We searched 11 crystals of four elements for a band gap of 1.60 eV (within 0.10 eV). The band gap of each candidate was computed in turn with PBEsol in VASP. For guidance we list the known mean atomic mass of each candidate:

| candidate | mean atomic mass (u) |
|---|---|
| Al3InAs2P2 (P-4m2) | 51 |
| NaH3SO5 (Cc) | 14 |
| SrCdCuPd (F-43m) | 92 |
| La2TiZnO6 (R-3) | 49 |
| Ge5Te2Se2S (P1) | 81 |
| YSc2GaN4 (Pmm2) | 38 |
| Hf3VC2N2 (R3m) | 80 |
| Hf5NbC2N4 (P-3m1) | 89 |
| SrPd2GeAs (I4mm) | 90 |
| ZrMoCS (P6_3mc) | 58 |
| V2GaInO8 (P2) | 35 |

In earlier results for crystals of four elements, candidates with a higher mean atomic mass mostly had a smaller band gap, so we let the mean atomic mass steer the search.

First in line is SrPd2GeAs. Its band gap is 0.00 eV. The result falls short of the target, which points to a lower mean atomic mass. We therefore take ZrMoCS (58 u) and obtain 0.00 eV. This is too low, so we turn to a crystal with a lower mean atomic mass: V2GaInO8, whose mean atomic mass is 35 u. It gives 1.59 eV. That result lies within the tolerance, which makes this crystal the one sought. The search took three runs in total.